The search concerns Al3In3Ni4 (P2/m) and asks which strain along [100] under uniaxial stress brings its transverse strain to -0.514 %, within 0.050 %. The answer is obtained from MACE-MPA-0 calculations in MACE 0.3.16. Calculations are available only at -2.4, -1.2, +1.2 and +2.4 %.

The search begins at -2.4 %, where the result is 0.541 %. The value obtained so far is too high. Since a crystal that is stretched in one direction usually shrinks across it, the next setting is +1.2 %, which gives -0.271 %.

On a linear estimate from the last two points, the target would be met at about +2.3 %. A run at +2.4 %, the nearest setting available, gives -0.545 %. The result meets the target of -0.514 % within the tolerance, so the search stops after three runs.